Search among 12 films that contain nitrogen for an electron affinity of 2.33 eV, within 0.08 eV. Each electron affinity is calculated separately, with HSE06@PBE in GPAW. The crystal structures were relaxed beforehand with a different method, PBE. The table lists the band gap of each candidate. The values come from earlier calculations.

```
candidate         crystal structure                    film  band gap (eV)
Ga2InN3(010)                     Cm                  15.0 Å          1.657
YInB2N4(010)                     Cm                   7.2 Å          2.186
Ge15As2N18(0001)                  –  8 Å, As at the surface          2.019
Al5GaN6(10-10)                 P31m                   9.4 Å          4.032
AlGaB2N4(11-20)                P3m1                   4.3 Å          2.763
ZnGeN2(010)                  Pna2_1                   6.5 Å          2.746
CaCN2(11-20)                   R-3m                   5.6 Å          3.505
GaBPN(11-20)                    R3m                   4.8 Å          1.372
Si15Sb2N18(0001)                  –  7 Å, Sb at the surface          2.248
Y2Si3N4O3(100)              P-42_1m                   7.6 Å          2.651
GaN(10-10)                 wurtzite                   5.6 Å          2.939
AlB2N3(010)                      Cm                   7.9 Å          3.607
```

The choice rests on earlier results for films that contain nitrogen. In these, the electron affinity mostly falls as the band gap rises.

For Ge15As2N18(0001), the first candidate, the calculation gives 4.34 eV. The result is above the target. So the next pick is AlB2N3(010), with a larger band gap of 3.607 eV. It gives 2.36 eV. The tolerance is met, so this is the crystal we wanted.